# Density of states near the Fermi level of TaMo4 (R-3m) as a function of thickness of a film with (0001) faces

At which thickness of a film with (0001) faces does the density of states near the Fermi level of TaMo4 (R-3m) reach 0.789 states/eV per atom, within 0.020 states/eV per atom? Calculations with PBEsol in VASP 6.6.1 are used to find out. For this, the options are 4.6, 9.1, 13.7 and 18.2 Å, with nothing outside that list.

At 4.6 Å, the first result is 1.171 states/eV per atom. Run one used an extreme setting, and its value was too high. That leaves settings on one side only, and 13.7 Å comes next, giving 0.722 states/eV per atom.

The results at 4.6 Å and 13.7 Å bracket the target. A run at 9.1 Å, between them, gives 0.786 states/eV per atom. This is close enough to 0.789 states/eV per atom, and the search ends.